# Screening crystals of space group I-4 for a target minimum direct gap

We look among 12 crystals of space group I-4 for one with a minimum direct gap of 2.076 eV, within 0.100 eV. The candidates are calculated one after the other with PBEsol, using the unnamed plane-wave code. Each candidate's mean nearest-neighbour distance, known from earlier work of this kind, is given in the table that follows.

```
candidate  mean nearest-neighbour distance (Å)
LiSiBO4                                  1.573
Al4GaP5                                  2.365
Al4GaN5                                  1.899
In5AsP4                                  2.554
Al2CuAgS4                                2.295
In2CdTe4                                 2.808
Zn2SiGeP4                                2.288
Al4GaAs5                                 2.455
Al4GaSb5                                 2.657
Sc2TaNbO8                                1.934
AlGaS5                                   2.306
YV2AlO8                                  1.796
```

Since earlier results for crystals of space group I-4 show the minimum direct gap mostly to be smaller when the mean nearest-neighbour distance is larger, the candidates are chosen with this in mind.

1. For the first candidate, LiSiBO4, the minimum direct gap comes out at 6.988 eV.
2. As the result lies above the target, the next choice is In5AsP4, with a larger mean nearest-neighbour distance of 2.554 Å. It gives 0.375 eV.
3. From the last two results, a straight line suggests a mean nearest-neighbour distance of about 2.302 Å. The remaining candidate closest to this is AlGaS5 (2.306 Å), giving 2.134 eV.

The result fits the target, so this is the crystal in question. In all, three runs were made.